# Screening crystals of three elements by mean nearest-neighbour distance

Among 14 crystals of three elements, we want one whose mean nearest-neighbour distance is 1.9615 Å, within 0.0300 Å. The mean nearest-neighbour distance is calculated for each candidate in turn, with PBE in SIESTA.

We already have the mean atomic mass for all candidates, as shown in the table.

| candidate | mean atomic mass (u) |
|---|---|
| Ag3Pd3Sn2 (Pmm2) | 110.0 |
| Hf2NiIr (P4/mmm) | 152.0 |
| Zr4HfS10 (I4/m) | 57.6 |
| ZrAlCu2 (Heusler) | 61.3 |
| Ga2HgTe4 (I-4) | 121.5 |
| Zn3Te2Se (P6_3mc) | 88.4 |
| NiPtSi2 (Pmc2_1) | 77.5 |
| Mg3CdO4 (Amm2) | 31.2 |
| Ca2AsH (P4/mmm) | 39.0 |
| Ru4Si3Pb (R3) | 87.0 |
| Co4NiSi10 (I4/m) | 38.4 |
| CuIrGe2 (Pnnm) | 100.3 |
| AlBN2 (C2) | 16.5 |
| Sc2TiO5 (Cmc2_1) | 27.2 |

For crystals of three elements, earlier results point to a trend: the mean atomic mass and the mean nearest-neighbour distance mostly rise together. So a higher mean atomic mass suggests a larger mean nearest-neighbour distance, and we pick accordingly. Starting with CuIrGe2, we get a mean nearest-neighbour distance of 2.5457 Å. Since the value is too high, we try Co4NiSi10, which has a lower mean atomic mass of 38.4 u. Result: 2.3263 Å. Above target, so on to AlBN2, where the mean atomic mass is lower (16.5 u). It gives 1.5680 Å. From the last two runs, a linear estimate suggests a mean atomic mass near 27.9 u. Sc2TiO5 is closest among the rest at 27.2 u, and it comes out at 1.9728 Å. This crystal fits the requirement, which wraps up the search after four runs.